This section seeks the biaxial strain in the (001) plane for which BaTiO3 (cubic perovskite) attains a mean nearest-neighbour distance of 2.1707 Å, allowing a deviation of 0.0008 Å. The mean nearest-neighbour distance is calculated with MACE-MPA-0 using MACE. Runs were possible at -0.8, 0, +0.8 and +1.6 % only, and the discussion below is confined to these settings.

A first run is made at 0 %, yielding 2.1827 Å.

At -0.8 %, the calculation gives 2.1711 Å. This setting was selected because the preceding value was too high and because stretching a crystal usually moves its atoms apart.

This is sufficiently close to the target value of 2.1707 Å, and the search ends here.